## Crystals of space group P4/nmm: selection of a candidate by effective electron mass

The task is to identify which of 9 crystals of space group P4/nmm has an effective electron mass of 1.48 mₑ, within 0.02 mₑ. The effective electron mass is calculated with PBE in VASP 6.6.1, one candidate at a time. For each candidate, the band gap is available from earlier calculations. The values are as follows.

| candidate | band gap (eV) |
|---|---|
| Zn3SiO5 | 1.740 |
| SrAgHSe | 1.148 |
| PClF4 | 2.437 |
| PIF4 | 1.829 |
| PBrF4 | 2.118 |
| RbKSeBr6 | 1.714 |
| YInN2 | 0.740 |
| TaPO5 | 3.840 |
| TaAsO5 | 3.498 |

The choice of candidates is guided by earlier results for crystals of space group P4/nmm, in which a larger band gap mostly accompanies a larger effective electron mass.

The first calculation, for SrAgHSe, gives 0.19 mₑ.

This is too low, so a crystal with a larger band gap is taken next. The choice is TaPO5, with a band gap of 3.840 eV, and it gives 1.48 mₑ.

This crystal therefore meets the target of 1.48 mₑ, and the search concludes after two runs.